At which biaxial strain in the (001) plane does the mean nearest-neighbour distance of MnCdTe2 (Cm) come to 2.7166 Å, within 0.0010 Å? To answer this, PBEsol calculations are run in VASP at several settings. Calculations are possible at -1.5, -0.75, 0, +0.75 and +1.5 %. Settings in between these values are not covered.

The first run, at 0 %, gives 2.7037 Å.

The next setting follows from the fact that stretching a crystal usually moves its atoms apart. Since the value so far is too low, the run is made at +0.75 %, and the result is 2.7098 Å.

A linear estimate from the last two results places the target near +1.59 %. The next run is therefore at +1.5 %, the closest setting available, and it gives 2.7163 Å.

This value matches 2.7166 Å within the tolerance, which ends the search.